# Crystals of space group Pm: locating a target minimum direct gap

The task is to find a crystal with a minimum direct gap of 2.165 eV, within 0.100 eV, among 14 crystals of space group Pm. The minimum direct gap of each candidate is computed separately with PBEsol in VASP.

For each candidate, the mean nearest-neighbour distance from earlier calculations is:

```
candidate    mean nearest-neighbour distance (Å)
Sc2AlIn3N6                                 2.208
TiCdH2O4                                   1.419
Zn4Se3S                                    2.382
Li5In3O4                                   1.910
Na5In3O4                                   2.199
Pb4Te3S                                    3.054
Mg3Cd5O8                                   2.067
HfSiGeN4                                   1.821
ScAl3In4N8                                 1.987
Si7Ge9                                     2.385
Na2AsPH8O10                                1.292
Zn6WTeN8                                   1.956
ZrSi3O8                                    1.693
Pb2TeS                                     2.881
```

For crystals of space group Pm, earlier results indicate that the minimum direct gap is mostly smaller where the mean nearest-neighbour distance is larger. The choice of candidates follows this trend.

1. Start with Pb2TeS. The result is 0.481 eV.
2. The result falls short of the target. We therefore choose Sc2AlIn3N6, whose mean nearest-neighbour distance is smaller (2.208 Å), and obtain 1.772 eV.
3. The line through the two most recent results reaches the target near a mean nearest-neighbour distance of 2.003 Å. We take ScAl3In4N8 (1.987 Å) and obtain 1.014 eV.
4. ScAl3In4N8 does not follow the expected trend, and its result lies further from the target. Factors other than the mean nearest-neighbour distance play a part. We continue. Since the result is too low, ZrSi3O8 is chosen for its smaller mean nearest-neighbour distance (1.693 Å). It gives 4.016 eV.
5. From the last two results, a linear estimate gives a mean nearest-neighbour distance of roughly 1.874 Å. Among the candidates left, Li5In3O4 is nearest with 1.910 Å. The result is 0.593 eV.
6. Linear estimate from the last two points: a mean nearest-neighbour distance of about 1.810 Å. The closest remaining candidate is HfSiGeN4, at 1.821 Å, which gives 2.160 eV.

The result meets the target of 2.165 eV, so this is the crystal that was looked for.